Which of 10 crystals that contain magnesium has a band gap of 3.33 eV, within 0.10 eV? To find out, I calculated the band gap for one candidate at a time. I used mBJ in VASP. These calculations start from structures that had already been relaxed with PBE.

The following table gives the mean atomic mass of each candidate, which is already known.

| candidate | mean atomic mass (u) |
|---|---|
| MgCd5Te3S3 (Pm) | 89 |
| Mg3Zn4CdO8 (Pm) | 36 |
| MgTiO3 (Pnma) | 24 |
| MgZnO2 (P4/mmm) | 30 |
| MgZn2CdO4 (Pm) | 41 |
| MgGeN2 (Pna2_1) | 31 |
| Mg3ZnO4 (P-6m2) | 25 |
| Sr2MgB2O6 (C2/m) | 29 |
| MgSn2Pb2Te2Se3 (Cm) | 117 |
| MgZn3O4 (Pm) | 36 |

We use a trend to guide the search. For crystals that contain magnesium, earlier results link a higher mean atomic mass to a smaller band gap in most cases.

1. First, MgZn3O4 is calculated. The result is 3.04 eV.
2. The result falls short of the target. The next crystal needs a lower mean atomic mass. MgZnO2 fits this with 30 u. Its result is 3.41 eV.

This crystal meets the target. No further candidates need to be checked.